The task is to find the thickness of a film with (110) faces that brings the mean nearest-neighbour distance of BN (zinc blende) to 1.5102 Å within 0.0020 Å. To this end, calculations were performed with PBEsol in Quantum ESPRESSO 7.5. Runs are possible at 5.1, 7.6, 10.2 and 12.7 Å and at no other settings.

The initial run was made at 5.1 Å and produced 1.4820 Å.

The starting setting was the most extreme one available. Its value fell short of the target. Settings on the far side do not exist, so the search moved the other way. With 7.6 Å, the value is 1.5099 Å. The result is within the tolerance, so no further runs are required.